For TaNbMo2S8 (P-6m2), I searched for the pressure that gives a density of 5.834 g/cm³ within 0.020 g/cm³, using calculations with LDA in VASP 6.6.1. My calculations are limited to the settings 0, 1, 2 and 4 GPa.

For a starting point I chose 0 GPa. This gave 5.644 g/cm³. The value so far was too low. Since pressure raises the density, I moved to 2 GPa, which gave 5.842 g/cm³.

That is close enough to the target of 5.834 g/cm³, and the search ended after two runs. Between the runs, the value should pass exactly 5.834 g/cm³ at about 1.92 GPa, according to an interpolation.